There are 12 films that contain aluminium to choose from. The target is an electron affinity of 3.69 eV, with a tolerance of 0.04 eV. The candidates are calculated one after another with PBE0@PBE in GPAW 26.7.0. The crystal structures had been relaxed with PBE before these calculations. Earlier calculations give the band gap for every candidate. We collect them in the following table.

\begin{tabular}{lrrr}
\hline
candidate & crystal structure & film & band gap (eV) \\
\hline
NbAlO4(100) & C2/m & 17.5 Å & 5.9 \\
Al3In2N5(11-20) & – & 8 Å, In at the surface & 2.4 \\
Al2InSb3(11-20) & P3m1 & 6.7 Å & 1.3 \\
GaAlSb2(11-20) & R3m & 8.8 Å & 1.9 \\
AlGaInN3(11-20) & P3m1 & 9.9 Å & 2.6 \\
Al2GaInN4(010) & Cm & 4.9 Å & 2.8 \\
AlP(110) & zinc blende & 9.7 Å & 2.3 \\
Al3BP4(010) & Cm & 3.7 Å & 3.3 \\
GaAlAs2(100) & C2 & 8.1 Å & 2.4 \\
AlGa5N6(10-10) & P31m & 14.4 Å & 3.9 \\
TaAlO4(010) & Pbcn & 11.4 Å & 6.0 \\
AlGa2As2P(11-20) & P3m1 & 6.0 Å & 1.7 \\
\hline
\end{tabular}

The choice of candidate follows earlier results. For films that contain aluminium, the electron affinity mostly falls as the band gap rises. I started with AlGaInN3(11-20). The calculation gives 3.89 eV. This result is too high. So the next candidate should have a larger band gap. I chose Al3BP4(010), with a band gap of 3.3 eV. It gives 3.35 eV. Following a linear estimate, the target should lie at a band gap of about 2.9 eV. No remaining crystal is closer to this than Al2GaInN4(010), at 2.8 eV. Its result is 3.69 eV. The target of 3.69 eV is met within the tolerance. The search over crystals took three runs.